Finding the strain along [0001] under uniaxial stress that gives TiSiC2 (P6_3mc) the wanted minimum optical phonon frequency

The task here is to find the strain along [0001] under uniaxial stress at which TiSiC2 (P6_3mc) has a minimum optical phonon frequency of 77.0 cm⁻¹, allowing 0.9 cm⁻¹ either way. The calculations use PBE in VASP 6.6.1. I can only run the calculation at the following settings: -3, -1.5, 0, +1.5 and +3 %.

The first run, at 0 %, gives 81.9 cm⁻¹. Since the result lies above the target and one run says nothing about the direction, I add a run at +1.5 %, which gives 77.5 cm⁻¹. The result is close enough to the target, so I end the search after two runs.